**Finding the strain along [100] under uniaxial stress that gives Si2SnO6 (C2) the wanted density**

For Si2SnO6 (C2), I look for the strain along [100] under uniaxial stress that brings the density to 3.53 g/cm³, with a tolerance of 0.01 g/cm³. Each run is a PET-MAD-S 1.6 calculation in UPET 0.3.1. The settings at which I am able to carry out runs are -3, -1.5, 0, +1.5 and +3 %.

I start with a run at 0 % and obtain 3.51 g/cm³.

My result is too low at this point. Since stretching a crystal usually lowers its density, the next setting should be -3 %. It gives 3.55 g/cm³.

Fitting a straight line through the two latest runs, I estimate -1.5 %. At -1.5 %, the closest setting available, the value is 3.53 g/cm³.

That meets the tolerance, and the search is complete.